This section looks for the biaxial strain in the (001) plane that brings the mean nearest-neighbour distance of GaAlSb2 (Cm) to 2.7822 Å within 0.0020 Å. Each run is a PET-OMAD-S calculation in UPET. Calculations are limited to this set: -2, -1, 0, +1 and +2 %.

Starting at 0 %, we obtain 2.7946 Å.

A value that is too high has to be corrected, and because stretching a crystal usually moves its atoms apart, the correction means going to -1 %. That run gives 2.7815 Å.

That is close enough to 2.7822 Å, and the search ends after two runs.